### Matching a wanted defect formation energy within point defects in crystals that contain nitrogen

Which of 12 point defects in crystals that contain nitrogen has a defect formation energy of 4.09 eV, within 0.30 eV? I worked through them one at a time with PBE calculations in Quantum ESPRESSO. The table below lists the maximum shift of a host atom of every candidate, as known from earlier calculations.

```
candidate   crystal structure                                                                                    defect  max. shift of a host atom (Å)
Li16Nb2N8O                R-3                                                 N vacancy (site 1 of 2), cell of 26 atoms                            0.3
Zr2CN                   P-3m1                                        Zr vacancy (next to 3 C and 3 N), cell of 35 atoms                            0.2
InAlN2                 Pmc2_1                                                              Al vacancy, cell of 31 atoms                            0.4
Si2Ge3SnN8                 Pm                                                Ge vacancy (site 2 of 3), cell of 27 atoms                            0.2
ZrN                    I4/mmm                N interstitial, −0.75% biaxial strain in the (001) plane, cell of 33 atoms                            0.3
Al6P5N                   P31m                                                Al vacancy (site 1 of 3), cell of 35 atoms                            1.6
Al5GaN6                    Cm                                                 N vacancy (site 4 of 6), cell of 23 atoms                            0.1
WMoN2                    P3m1  Mo-on-W antisite (site 1 of 2), −2% biaxial strain in the (0001) plane, cell of 32 atoms                            0.0
GaInAsN                   R3m                 Ga interstitial, −1% biaxial strain in the (0001) plane, cell of 29 atoms                            0.2
Ti2NbN3                  Immm                                                 N vacancy (site 2 of 2), cell of 29 atoms                            0.1
WMo3N4                  P-6m2                                                Mo vacancy (site 1 of 2), cell of 31 atoms                            0.2
SiGe5N8                 F-43m                                       N vacancy (next to 3 Ge and 1 Si), cell of 27 atoms                            0.1
```

In earlier results for point defects in crystals that contain nitrogen, the ones with a larger maximum shift of a host atom mostly had a higher defect formation energy, which is what I used here. First I calculated the N vacancy in SiGe5N8 and got 3.02 eV. That is too low. The next candidate has a larger maximum shift of a host atom. It is the N vacancy in Li16Nb2N8O, at 0.3 Å, and it gives 4.24 eV. This crystal is the one I was searching for.